### Finding a target density among crystals of space group P4/mmm

The aim was to find which of 9 crystals of space group P4/mmm had a density of 5.9 g/cm³, within 0.3 g/cm³. The density was calculated for one candidate at a time with PBE in VASP.

The following table lists the mean atomic mass of each candidate, which was known before any calculation.

```
candidate  mean atomic mass (u)
Sc3Ir4P                     117
Ge4N                         61
BaTaH5                       46
CaOs2                       140
ErTl3Br                     172
Nd3Si2I                     103
ZrAgO4                       44
Al4As                        37
Li2ZrN3                      25
```

Earlier results for crystals of space group P4/mmm showed that those with a higher mean atomic mass mostly had a higher density. This guided the choice of candidates.

The search started from ErTl3Br, which gave 8.4 g/cm³. Since the value was too high, CaOs2 was calculated next, as its mean atomic mass of 140 u was lower. The result was 12.7 g/cm³. Contrary to the rule of thumb, CaOs2 took the value further from the target. The mean atomic mass alone did not decide the outcome, and the search went on. Being too high, this pointed to a crystal with a lower mean atomic mass. The choice was Al4As, with 37 u, and it gave 3.0 g/cm³. The straight line through the two latest results met the target at a mean atomic mass of about 68 u, and Ge4N, at 61 u, was the nearest candidate left. It gave 5.7 g/cm³. This was the crystal that had been looked for, and the search ended after four runs.